At which share of Se replaced by S does the mean nearest-neighbour distance of Bi4TeSe5 (C2/m) reach 2.8471 Å, within 0.0070 Å? We answer this with PBE+D3 calculations in CP2K 2026.2. Keep in mind that runs can be done at 0, 40, 60, 80 and 100 % and nowhere in between.

The search begins at 100 %, which gives 2.8173 Å.
The first result, taken at an end of the range, was too low. That leaves settings on one side only, so we go on with 60 %, which yields 2.8666 Å.
A linear estimate from the last two runs points to about 76 %, so we run at 80 %, the closest setting, and get 2.8300 Å.
The target of 2.8471 Å lies between the results for 60 % and 80 %, yet both miss the tolerance. We therefore report 80 %, the closer one, with 2.8300 Å. Drawing a line between the two results, we would reach the target near 71 %.

The table below lists all runs described above, in the order in which they were made.

```
share replaced (%)	mean nearest-neighbour distance (Å)
100	2.8173
60	2.8666
80	2.8300
```